I wanted to find out which of 13 crystals of space group Cm that contain oxygen had a mean nearest-neighbour distance of 2.1367 Å, within 0.0200 Å. The candidates were calculated one at a time with PBE+D3(BJ) in VASP. Before the search began, the mean atomic mass of each candidate was known. It is given below.

```
candidate  mean atomic mass (u)
VWMo2S3O5                  50.2
ZnSn7O8                    64.0
NbMoO4                     42.1
VWMo2SO7                   47.6
ZnBe5O6                    17.2
ZnSn5O6                    62.9
SiGeN2O                    28.9
CdSnO2                     65.8
Be5CdO6                    21.1
WMoO4                      57.3
MgSnO2                     43.8
As4TeSe4O                  75.9
CdH2O2                     29.3
```

For crystals of space group Cm that contain oxygen, earlier results had shown that a higher mean atomic mass mostly went with a larger mean nearest-neighbour distance. The next candidate was chosen with this in mind.

The first calculation was for CdH2O2, and the result was 1.2424 Å.

This was too low, so a crystal with a higher mean atomic mass was chosen next: As4TeSe4O, whose mean atomic mass was 75.9 u. It gave 2.4189 Å.

From a straight line through the last two results, the target corresponded to a mean atomic mass of about 64.7 u. Among the candidates left, ZnSn7O8 was nearest at 64.0 u. Its result was 2.1645 Å.

A straight line through the last two results put the target at a mean atomic mass of about 62.7 u. Of the remaining candidates, ZnSn5O6 came closest, with 62.9 u, and it gave 2.1414 Å.

This was the crystal that was being looked for, so the search ended.